Finding the pressure that brings BaPbSO2 (P4/mmm) to a chosen lattice parameter c

To find where the lattice parameter c of BaPbSO2 (P4/mmm) comes to 5.23 Å, within 0.01 Å, we vary the pressure and calculate each setting with PET-OMat-S in UPET. Only the settings 0, 1.5, 3 and 4.5 GPa are available for calculation.

We start at 3 GPa and obtain 5.13 Å. The current value is too low. It is known that pressure usually shortens the lattice parameters, so the search shifts to 0 GPa and finds 5.23 Å. This one is within the tolerance, and the search finishes.